Screening crystals that contain sodium by refractive index

The task is to find, among 10 crystals that contain sodium, one with a refractive index of 2.080 within 0.040. Each candidate is calculated in turn with PBEsol in VASP 6.6.1. From earlier calculations, the candidates have the minimum direct gaps shown in the table.

```
candidate     structure  minimum direct gap (eV)
NaLiH2           P4/mmm                      3.8
Na2Te      antifluorite                      2.0
NaYbSe2            R-3m                      2.8
K2NaAlF6          Fm-3m                      7.0
NaBiF6            Fm-3m                      2.9
NaIO2F2            Cmcm                      4.3
Na3Cl2F          I4/mmm                      4.9
NaLi5Sb2           P3m1                      1.4
Na5BrCl4           R-3m                      4.1
K2Na3I5          I4/mmm                      3.5
```

Since earlier results for crystals that contain sodium mostly pair a larger minimum direct gap with a lower refractive index, this trend directs the search.

First comes NaBiF6. Its refractive index is 1.376. Too low. Next is NaLi5Sb2, chosen for its smaller minimum direct gap of 1.4 eV, and it gives 2.886. From the last two results, a linear estimate points to a minimum direct gap of about 2.2 eV. Of the remaining crystals, Na2Te, at 2.0 eV, is nearest. It gives 2.092. That matches the target of 2.080, and the search stops after three runs.